**Finding the biaxial strain in the plane normal to [001] that gives BeTe (zinc blende) the wanted minimum direct gap**

The task is to find out at which biaxial strain in the plane normal to [001] the minimum direct gap of BeTe (zinc blende) equals 3.97 eV, within 0.01 eV, using calculations with r2SCAN in the unnamed plane-wave code. For this question, the runs are limited to 0, +0.5, +1, +1.5, +2, +2.5 and +3 %. Other settings cannot be computed here.

We start at 0 % and get 4.04 eV.

Here is what we know so far: the first run used the end of the range, and its value is too high. The remaining settings all lie on one side of it. Trying +0.5 % next, we get 4.00 eV.

If we draw a straight line through the last two results, it hits the target at about +0.87 %. We run the nearest available setting, +1 %, and get 3.97 eV.

We have hit the target of 3.97 eV closely enough, so no more runs are needed. In total the search took three runs.